Selecting among crystals of space group P4/mmm a crystal with a chosen net spin moment per atom

Here we search 14 crystals of space group P4/mmm for one with a net spin moment per atom of 0.85 μB, accepting a deviation of 0.08 μB. The calculations, made one candidate at a time, use PBEsol in Quantum ESPRESSO 7.5. The following table gives the density of states near the Fermi level for every candidate. These values were obtained in earlier calculations.

| candidate | DOS within 0.2 eV of the Fermi level (states/eV per atom) |
|---|---|
| Mn4Al5Ni | 0.503 |
| Mn6ZnGeC2 | 0.775 |
| FeAuPt2 | 0.957 |
| Al2CoAg | 0.358 |
| Cd6PtRuC2 | 0.652 |
| Fe3Co2Pt | 0.689 |
| CoNi2Pt3 | 1.286 |
| Mn2GaRh | 0.678 |
| La2NiGeO6 | 0.136 |
| La2NiSnO6 | 0.161 |
| Sr2ZrCrO6 | 0.390 |
| MgTi | 1.061 |
| Sr2TaRuO6 | 0.273 |
| Fe6NiPd | 0.947 |

Earlier results for crystals of space group P4/mmm show that those with a higher density of states near the Fermi level mostly have a larger net spin moment per atom. We use this trend to guide our choice. We begin with Cd6PtRuC2. Its net spin moment per atom comes out as 0.09 μB. Because this is too low, the next run is for Fe6NiPd, a crystal with a higher density of states near the Fermi level (0.947 states/eV per atom). It yields 2.12 μB. If we draw a straight line through the last two results, we expect the target near a density of states near the Fermi level of 0.762 states/eV per atom. The closest remaining crystal is Mn6ZnGeC2 (0.775 states/eV per atom), which yields 0.86 μB. Its value matches the target of 0.85 μB within the tolerance, so this crystal is the one we sought.